Search for Cd2TeSe (R3m): at what biaxial strain in the (0001) plane is the volume per atom equal to 31.95 Å³, within 0.10 Å³? Each run is a PBE calculation in the unnamed code. Runs are available only at -2.4, -1.2, 0, +1.2 and +2.4 %.

The search starts at 0 %. The result is 32.92 Å³. The value so far is too high. Since stretching a crystal usually gives it more volume, the next setting is -1.2 %. It gives 32.44 Å³. A straight line through the last two runs reaches the target at about -2.4 %. The nearest setting available is -2.4 %. It gives 31.97 Å³. This is within the tolerance. The search ends.